### Search over biaxial strain in the (001) plane for the volume per atom of Ba2Pd5Pt5 (Cmmm)

Calculations with PET-OMat-S in UPET 0.3.1 determine the biaxial strain in the (001) plane at which the volume per atom of Ba2Pd5Pt5 (Cmmm) comes to 19.38 Å³, within 0.03 Å³. The available settings are limited to -2.25, -1.5, -0.75 and 0 %.

At 0 %, the first result is 19.71 Å³. So far the value was too high. The next setting, −1.5 %, lies on the side indicated by the fact that stretching a crystal usually gives it more volume. Its result was 19.37 Å³.

This is within the tolerance. The search ends after two runs. The runs, interpolated, put exactly 19.38 Å³ at about −1.456 %.